We look for the biaxial strain in the (001) plane that gives In2SbAs (P-4m2) a mean nearest-neighbour distance of 2.768 Å, within 0.001 Å. Each run is a PBE calculation in GPAW 26.7.0. Runs were possible at a fixed set of settings only. These were 0, +1, +2 and +3 %.

A first calculation at 0 % gives 2.740 Å. The current value is too low. Here the physics helps, since stretching a crystal usually moves its atoms apart. The next setting is therefore +1 %. It gives 2.749 Å. A linear estimate from the last two results points to about +3.1 %. We run the closest setting, +3 %, and get 2.768 Å. That is within the tolerance, and the search ends.

The table below lists every run described above, in the order they were made.

```
strain (%)  mean nearest-neighbour distance (Å)
0                                         2.740
1                                         2.749
3                                         2.768
```